Selection from crystals of three elements by Debye temperature

Among 12 crystals of three elements, one with a Debye temperature of 524 K to within 10 K was sought. Candidates were calculated one at a time with PBE in CP2K.

Each candidate's mean nearest-neighbour distance has been obtained in earlier calculations. The values are summarised in the following table.

```json
[
  {"candidate": "HfNiGe", "structure": "half-Heusler", "mean nearest-neighbour distance (Å)": 2.5379},
  {"candidate": "Al3AsP2", "structure": "Imm2", "mean nearest-neighbour distance (Å)": 2.4002},
  {"candidate": "ZrZn2Al", "structure": "P4/mmm", "mean nearest-neighbour distance (Å)": 2.8623},
  {"candidate": "LuYO3", "structure": "P3m1", "mean nearest-neighbour distance (Å)": 2.2549},
  {"candidate": "Hf4ZnPt", "structure": "C2/m", "mean nearest-neighbour distance (Å)": 2.8873},
  {"candidate": "PbTiO3", "structure": "cubic perovskite", "mean nearest-neighbour distance (Å)": 2.1542},
  {"candidate": "Si4Ge3C", "structure": "P-43m", "mean nearest-neighbour distance (Å)": 2.1681},
  {"candidate": "HfTiN2", "structure": "P4/mmm", "mean nearest-neighbour distance (Å)": 2.1995},
  {"candidate": "CaCd2P2", "structure": "P-3m1", "mean nearest-neighbour distance (Å)": 2.7149},
  {"candidate": "LiIn2Ir", "structure": "Heusler", "mean nearest-neighbour distance (Å)": 2.8394},
  {"candidate": "ZrHfO4", "structure": "Cmmm", "mean nearest-neighbour distance (Å)": 2.0899},
  {"candidate": "TiTaRu2", "structure": "Heusler", "mean nearest-neighbour distance (Å)": 2.7107}
]
```

Among crystals of three elements, a larger mean nearest-neighbour distance has mostly gone with a lower Debye temperature in earlier results, and the choice of candidates follows this trend.

First in line is PbTiO3, yielding 485 K.

Since the value falls short, a candidate with a smaller mean nearest-neighbour distance comes next. That is ZrHfO4 (2.0899 Å), which gives 527 K.

Hence this crystal is the one being looked for, and no further candidates need to be examined.